We seek the thickness of a film with (110) faces at which RuOsB4 (Pmm2) has a surface energy of 2.39 J/m², to within 0.01 J/m², and we use PBEsol in the unnamed code to find it. Our calculations admit no settings other than 4.9, 7.3, 9.7 and 12.2 Å.

The search opens with a run at 4.9 Å. It yields 2.46 J/m². With the first run at the outermost setting and its value too high, all remaining settings lie on a single side. The calculation therefore continues with 9.7 Å, which yields 2.36 J/m². Since the target falls between the values at 4.9 Å and 9.7 Å, the next run goes to 7.3 Å, which lies between them. We obtain 2.39 J/m². This meets the target 2.39 J/m² within the tolerance and ends the search after three runs.